# Finding the right strain along a shortest lattice vector under uniaxial stress for a chosen mean nearest-neighbour distance in SnO (single layer)

At which strain along a shortest lattice vector under uniaxial stress does the mean nearest-neighbour distance of SnO (single layer) reach 2.213 Å, give or take 0.001 Å? Calculations with PET-OMAD-S in UPET 0.3.1 can answer that. Results can be obtained for 0, +1.2, +2.4 and +4.8 % and nothing in between.

The first run, at 0 %, gives 2.224 Å.
The opening run sat at one end of the range of settings, and its value was too high. With only one direction left to explore, we move to +2.4 %, which produces 2.213 Å.
This meets the target of 2.213 Å within the tolerance, so no further runs are needed. In all, the search took two runs.